Here the thickness of a film with (100) faces is varied until the band gap of ZnGeN2 (Pna2_1) comes to 1.15 eV, allowing 0.01 eV either way. Each run is an LDA calculation in SIESTA 5.4.2. Before these calculations, the structures had been relaxed with a different method, PBEsol. Of all the settings one might want, only 5.4, 8.2, 10.9 and 13.6 Å can actually be computed.

The first run, at 8.2 Å, gives 1.18 eV. The value is above the target. With only one point the direction is unknown, so I tried 5.4 Å next, which gives 1.61 eV. That step went the wrong way. On the other side, at 10.9 Å, the calculation gives 1.15 eV. That is within tolerance of the target, so the search stops here.

Here are all the runs described above, in the order they were made:

```
thickness (Å),band gap (eV)
8.2,1.18
5.4,1.61
10.9,1.15
```